At which strain along [110] under uniaxial stress does the transverse strain of ZnSe (zinc blende) come to 0.74 %, within 0.07 %? This is answered with calculations in LAMMPS, using Stillinger-Weber. Runs can be carried out at -2.4, -1.2, +1.2 and +2.4 % and at no other settings.

The first setting tried is +1.2 %. The calculation gives -0.36 %. The current value is too low. From physics, a crystal that is stretched in one direction usually shrinks across it. The search therefore moves to -2.4 %. This run gives 0.76 %. The result falls inside the tolerance. The search is complete.